The aim was to find the biaxial strain in the (0001) plane that brings the density of NbFe2 (P6_3/mmc) to 8.27 g/cm³, within 0.02 g/cm³. The calculations used MEAM in LAMMPS 22 Jul 2025. Only the settings -1, 0, +1 and +2 % can be computed.

A first calculation at 0 % yielded 8.30 g/cm³. So far the result is too high. It is known that stretching a crystal usually lowers its density. The search therefore moves to +1 %. There the value is 8.22 g/cm³. No available setting meets the tolerance. The results for 0 % and +1 %, two adjacent settings, lie on either side of 8.27 g/cm³. The better of these is 0 %, giving 8.30 g/cm³. Interpolating linearly between them, the target would be reached at about +0.4 %.